The aim is to identify which of 11 crystals that contain zirconium has a minimum direct gap of 4.24 eV, to within 0.10 eV. The minimum direct gap is calculated with r2SCAN in GPAW 26.7.0, one candidate at a time. Earlier calculations provide the formation energy for every candidate. These values are collected below.

```
candidate                  formation energy (eV/atom)
KLaZrHfO6 (I-4)                                −3.503
SrZrO3 (cubic perovskite)                      −3.560
Ba2ZrSnO6 (Fm-3m)                              −3.051
ZrGeO4 (P2_1/c)                                −2.682
Zr3HfS8 (C222)                                 −1.735
ZrTeO (half-Heusler)                           −0.958
ZrMnO3 (R-3)                                   −2.947
PbZrO3 (Pbam)                                  −2.725
ZrHf2SiO8 (P2)                                 −3.396
Zr2GeO6 (I4/mmm)                               −2.743
SrCaZr2O6 (I-42m)                              −3.566
```

The choice of candidates draws on earlier results for crystals that contain zirconium, which indicate that a higher formation energy mostly goes together with a smaller minimum direct gap.

The first candidate is Zr3HfS8, with a minimum direct gap of 0.70 eV. This value is too low, so a crystal with a lower formation energy is considered next: SrCaZr2O6, whose formation energy is −3.566 eV/atom. It gives 4.35 eV. Linear estimation from the two latest results indicates a formation energy of about −3.511 eV/atom. Of those remaining, KLaZrHfO6 (−3.503 eV/atom) is the nearest, and it gives 4.41 eV. The result for KLaZrHfO6 moved away from the target, contrary to the rule of thumb, which shows that the formation energy is not the only factor. Since the result exceeds the target, the next candidate is chosen with a higher formation energy. This is ZrHf2SiO8, with a formation energy of −3.396 eV/atom, and its calculation yields 4.24 eV. This crystal is therefore the one that was sought, and the search ends after four runs.